**Determination of the biaxial strain in the (001) plane that gives Co4NiRh (Cm) a prescribed density**

For Co4NiRh (Cm), the biaxial strain in the (001) plane is sought at which the density equals 9.341 g/cm³, within 0.010 g/cm³. Calculations with PBE, carried out in VASP 6.6.1, provide the answer. The available settings are restricted to 0, +1, +2 and +3 %, and no intermediate values can be computed.

Starting at 0 %, one obtains 9.532 g/cm³. At this stage the result is too high. It is known that stretching a crystal usually lowers its density, and the search therefore moves to +1 %, where the value is 9.433 g/cm³. A straight line through the last two runs reaches the target at about +1.9 %. The nearest available setting is +2 %, which gives 9.342 g/cm³. It agrees with the target of 9.341 g/cm³ within the tolerance, which concludes the search.

A complete list of the runs, arranged in the order in which they were made, is given below.

```
strain (%)  density (g/cm³)
0                     9.532
1                     9.433
2                     9.342
```